The aim was to find, among 11 crystals of four elements, a crystal whose minimum direct gap is 0.61 eV to within 0.07 eV. Each candidate was calculated separately using vdW-DF3-opt2 in Quantum ESPRESSO. The mean atomic mass of each candidate is already known and is listed below.

```
candidate     structure  mean atomic mass (u)
InGaZnO4            R3m                  44.8
BaCaLi2Sb2        P-3m1                  72.5
H4CN2O         P2_12_12                   7.5
Li2Ga2TeSe3          C2                  64.7
ZnSiSbAs     I2_12_12_1                  72.5
BaCaLi2Bi2        P-3m1                 101.5
H4C9N2O            C2/m                   9.8
LiInSeS      I2_12_12_1                  58.2
Li2Ga2TeO3           C2                  41.1
BeAg2SnS4         I-42m                  59.0
BaCaLi2As2        P-3m1                  56.9
```

The choice of the next candidate is guided by earlier results for crystals of four elements, in which a higher mean atomic mass mostly coincided with a smaller minimum direct gap. For the first candidate, BaCaLi2As2, the minimum direct gap comes out as 0.88 eV. That is too high, so the next candidate should have a higher mean atomic mass: Li2Ga2TeSe3, at 64.7 u. It gave 1.90 eV. For Li2Ga2TeSe3, the outcome departed from the target instead of approaching it, indicating that the mean atomic mass is only a rough guide. Since the result is above the target, I chose a crystal with a higher mean atomic mass, namely BaCaLi2Bi2 (101.5 u), which gave 0.61 eV. The result agrees with 0.61 eV, which identifies this crystal as the one sought.